Sought: one of 13 crystals of two elements with a maximum zone-centre phonon frequency without LO shift of 469 cm⁻¹, within 10 cm⁻¹. Candidates are calculated one at a time with PET-MAD-S 1.6 in UPET 0.3.1.

The table gives the mean nearest-neighbour distance of every candidate from earlier calculations.

```
candidate,mean nearest-neighbour distance (Å)
Mg3As2 (P-3m1),2.6646
Si2Ge (Imm2),2.3700
TaGe (P6_3/mmc),2.5337
Si3Sn (R3m),2.4177
Ta4Cu3 (P6/mmm),2.5701
AgMo3 (P2/m),2.6278
YBi2 (Cmce),3.1851
HfAl (P4/mmm),2.9450
Nb3Mo4 (C2/m),2.7529
HgS (P6_3mc),2.5695
CsAu (CsCl type),3.6846
Si2Ge (C2/m),2.3670
ZnSe (P6_422),2.4946
```

Earlier results for crystals of two elements show that a larger mean nearest-neighbour distance mostly goes with a lower maximum zone-centre phonon frequency without LO shift. This guides the choice of candidates.

The first candidate is CsAu, with a maximum zone-centre phonon frequency without LO shift of 58 cm⁻¹. The result lies below the target, so ZnSe is tried next, as its mean nearest-neighbour distance is smaller (2.4946 Å). It gives 228 cm⁻¹. The value lies below the target, so Si2Ge (Imm2) is chosen for its smaller mean nearest-neighbour distance, 2.3700 Å. It yields 482 cm⁻¹. The value lies above the target, so Si3Sn is chosen for its larger mean nearest-neighbour distance, 2.4177 Å. It yields 471 cm⁻¹. The result is within the tolerance. This crystal is the one sought, found after four runs.